The elastic constant C33 of 13 crystals of space group R3m is calculated one candidate at a time, with PET-OMat-S in UPET 0.3.1, until one reaches 123.62 GPa within 10.00 GPa.

Earlier calculations provide the volume per atom listed below for each candidate.

```
candidate,volume per atom (Å³)
Hf2Ti3C2N3,10.78
CdHg6Te4Se3,34.21
ZrWSiN,14.47
HfSi3Ge2C2,15.16
Na2Ta3MnO8,13.00
PbSnS3,27.50
MgMnTe2,33.33
Al2CoCu2,13.04
Nb4MoCN4,11.03
Li3Ti2Ir3B,12.93
Al4CdAs4Se,24.58
Zn2TeS,24.80
ZrHf4CN4,11.95
```

For crystals of space group R3m, earlier results link a larger volume per atom to a lower elastic constant C33 in most cases. The choice follows this rule.

The search starts with Zn2TeS, which gives 99.23 GPa. The result lies below the target, so Al4CdAs4Se is tried next, as its volume per atom is smaller (24.58 Å³). It gives 126.79 GPa. The result is within the tolerance. This crystal is the one sought, found after two runs.